# Setting the lattice parameter a of TaNbAl6 (P4/mmm): a search over share of Al replaced by Zn

The question is which share of Al replaced by Zn brings the lattice parameter a of TaNbAl6 (P4/mmm) to 3.844 Å, within 0.001 Å. Calculations with PBE in VASP 6.6.1 answer it. The available settings are limited to 0, 4.17, 8.33 and 16.67 %.

First run, at 4.17 %: 3.852 Å. The result exceeds the target, but one point does not fix the direction. Second run at 0 %: 3.854 Å. From a straight line through the two latest results, the target is expected near 20.8 %. At 16.67 %, the nearest setting available, the result is 3.844 Å. This is within tolerance. The search ends.